**Finding the pressure that gives Ge8Te3Se2S3 (C2/m) a set change in volume per atom**

We calculate the change in volume per atom of Ge8Te3Se2S3 (C2/m) with r2SCAN in VASP 6.6.1 at several values of the pressure until it equals −8.0 % within 0.4 %. Runs are possible only at 1.5, 3, 4.5 and 6 GPa.

At 1.5 GPa: −4.6 %. Since the first run, at an end setting, already gave a value that is too high, only one side is left. Next: 3 GPa, giving −7.7 %. This matches −8.0 % within the tolerance. The search ends after two runs.